**Finding the biaxial strain in the (0001) plane at which Zr3SeS5 (R3) reaches a target mean nearest-neighbour distance**

The question is at which biaxial strain in the (0001) plane the mean nearest-neighbour distance of Zr3SeS5 (R3) reaches 2.6019 Å, within 0.0008 Å. This can be answered with calculations using rVV10 in the unnamed code. Of all the settings one might want, only -1, -0.5, 0, +0.5 and +1 % can actually be computed.

I started at -0.5 %, which gives 2.5979 Å. Here it helps to recall that stretching a crystal usually moves its atoms apart. The value is currently too low, so the next run uses +0.5 % and gives 2.6057 Å. Fitting a straight line to the last two runs gives roughly +0.01 %. Taking the nearest available setting, 0 %, the result is 2.6018 Å. That falls within the tolerance around the target, which ends the search.